The task here is to find, among 10 indium vacancies in crystals that contain phosphorus, a crystal whose defect formation energy is 3.463 eV within 0.100 eV. Each candidate is calculated in turn with PET-OMat-S in UPET. The table below lists the outward shift of the neighbours of each candidate, as known from earlier calculations.

```
candidate,crystal structure,defect,mean outward shift of neighbours (Å)
In4AsP3,R3m,"In vacancy (site 3 of 4), +1% biaxial strain in the (0001) plane, cell of 31 atoms",-0.18
GaInSbP,R3m,"In vacancy, cell of 27 atoms",-0.48
Al3In3P2N4,P3m1,"In vacancy (site 2 of 3), cell of 35 atoms",-0.41
In4Sb3P,Pmm2,"In vacancy (next to 1 P and 3 Sb), cell of 31 atoms",-0.39
Ga2In3As2P3,R3m,"In vacancy (next to 4 P), cell of 29 atoms",-0.19
Al2In3As2P3,R3m,"In vacancy (site 1 of 3), cell of 29 atoms",-0.26
Al2In2As3P,R3m,"In vacancy (next to 1 As and 3 P), cell of 31 atoms",-0.15
GaIn3As3P,Pmm2,"In vacancy (next to 4 As), cell of 31 atoms",-0.41
InP3,R-3m,"In vacancy, cell of 31 atoms",0.05
GaIn2As2P,Cm,"In vacancy (next to 3 As and 1 P), cell of 35 atoms",-0.30
```

To guide the choice, we rely on earlier results for indium vacancies in crystals that contain phosphorus: in these, a larger outward shift of the neighbours is mostly found together with a higher defect formation energy.

1. For the In vacancy in GaIn3As3P, the first candidate, the calculation yields 2.917 eV.
2. To raise the value, the next candidate is the In vacancy in In4Sb3P, with a larger outward shift of the neighbours, namely -0.39 Å. Its result is 2.382 eV.
3. Here the rule of thumb fails, since the In vacancy in In4Sb3P lies further from the target than before. Other factors besides the outward shift of the neighbours play a part, and the search continues. Since the value is too low, we choose the In vacancy in Al2In3As2P3, which has a larger outward shift of the neighbours of -0.26 Å. The calculation yields 3.461 eV.

Since the result falls within the tolerance, the search ends with this crystal.